**Choosing the strain along [0001] under uniaxial stress for a set mean nearest-neighbour distance in Si3Ge3N8 (R3)**

At which strain along [0001] under uniaxial stress does the mean nearest-neighbour distance of Si3Ge3N8 (R3) reach 1.7494 Å, within 0.0007 Å? Calculations with HSE06 in VASP answer this. Results can be obtained at -3, -1.5, 0, +1.5 and +3 % only.

The first run, at 0 %, gives 1.7578 Å. So far the value is too high. It is known that stretching a crystal usually moves its atoms apart. This points to -3 % as the next setting. The result is 1.7498 Å. This matches the target of 1.7494 Å within the tolerance. The search stops here.